We sought the pressure at which Ti8C5 (R-3m) had a lattice parameter c of 14.79 Å, within 0.03 Å, and answered the question with PBE in VASP. Calculations could be performed at 0, 4, 8, 12 and 16 GPa, and at these settings alone.

The first run, at 0 GPa, gave 14.87 Å. The current result was too high. As pressure usually shortens the lattice parameters, the setting was moved to 8 GPa, where the value came out at 14.62 Å.

A straight line through the last two runs reached the target at about 2.6 GPa. The nearest available setting was 4 GPa, which gave 14.74 Å. The results for 0 GPa and 4 GPa, two neighbouring settings, bracketed the target of 14.79 Å without either lying within the tolerance, so no setting was found. The closest result, 14.74 Å, came from 4 GPa. A linear estimate put the crossing at about 2.5 GPa.